Runs with PBEsol in VASP are used to pin down the pressure at which the mean nearest-neighbour distance of SnPbO3 (cubic perovskite) equals 2.1926 Å, to within 0.0020 Å. Only 0, 3, 6 and 9 GPa are on offer as run settings.

Starting at 0 GPa, the result is 2.2064 Å.

Because pressure usually brings the atoms closer together, and the current value is too high, 3 GPa is the setting to try next. It gives 2.1935 Å. This meets the target of 2.1926 Å to within the tolerance, and the search ends.